The question here is at which biaxial strain in the (001) plane the density of Sr2TiRuO6 (P4/mmm) reaches 5.595 g/cm³, within 0.005 g/cm³. We answer it with SevenNet-l3i5 calculations in SevenNet 0.13.0. The available settings are limited to -0.5, 0, +0.5 and +1 %.

Our first try is at 0 %, which gives 5.628 g/cm³. Our current value is too high, and stretching a crystal usually lowers its density. The search therefore moves to +0.5 %, which gives 5.592 g/cm³. That is within the tolerance, so the search ends here. Between the runs, the value would pass exactly 5.595 g/cm³ at about +0.458 %, judging by interpolation.